Goal: among 11 cadmium-doped crystals that contain tin, one with a substitution energy of -0.366 eV, within 0.050 eV. Candidates run one by one with PET-MAD-S 1.6 in UPET 0.3.1. Each candidate already has a calculated change in volume per atom, listed below.

| candidate | crystal structure | defect | change in volume (%) |
|---|---|---|---|
| In2Ag3Sn | P4/mmm | Cd-doped, cell of 24 atoms | -0.68 |
| Cu3Ag3Sn2 | Pmm2 | Cd-doped, −0.75% biaxial strain in the (100) plane, cell of 32 atoms | 0.61 |
| Cu2ZnSnS4 | I-4 | Cd-doped, cell of 32 atoms | -0.01 |
| ZnSnAsP | Pmm2 | Cd-doped, cell of 32 atoms | 1.43 |
| Cu2SnBi | P-6m2 | Cd-doped, cell of 32 atoms | -0.45 |
| In3Au2Sn | R3m | Cd-doped, cell of 24 atoms | -0.88 |
| MgRuSn4 | I4/mcm | Cd-doped, cell of 24 atoms | 0.77 |
| Ag2HgSnTe2Se2 | Fmm2 | Cd-doped, cell of 32 atoms | -0.13 |
| Ag5HgSn2 | Pm | Cd-doped, cell of 32 atoms | -0.92 |
| Pd5GeSn | P4/mmm | Cd-doped, cell of 28 atoms | -0.08 |
| Ni3Sn | P6_3/mmc | Cd-doped, cell of 24 atoms | 0.00 |

For cadmium-doped crystals that contain tin, earlier results link a larger change in volume per atom mostly to a higher substitution energy, which guides the next choice.

Beginning with Cd-doped MgRuSn4, the result is 0.893 eV.

To bring the result down, Cd-doped In3Au2Sn was tried, having a smaller change in volume per atom of -0.88 %. It gives -0.286 eV.

The result is too high, so Cd-doped Ag5HgSn2 follows, its change in volume per atom smaller at -0.92 %. Result -0.390 eV.

This is the crystal sought, found after three runs.